## GeSe (Pnma): solving for the share of Se replaced by S at a given volume per atom

The task is to find the share of Se replaced by S that puts the volume per atom of GeSe (Pnma) at 22.200 Å³, with a tolerance of 0.100 Å³. We calculate with rVV10, using the unnamed plane-wave code. The available settings are 0, 25, 50, 75 and 100 %. There are no runs at any other setting.

The first calculation, at 25 %, yields 24.296 Å³.

Too high, and one run alone gives no direction. At 50 % the result is 23.628 Å³.

That moved toward the target without reaching it. The next run, further on at 100 %, gives 22.168 Å³.

That is close enough to 22.200 Å³, within the tolerance, so the search ends after three runs.

Between the runs, interpolation puts exactly 22.200 Å³ at roughly 98.9 %.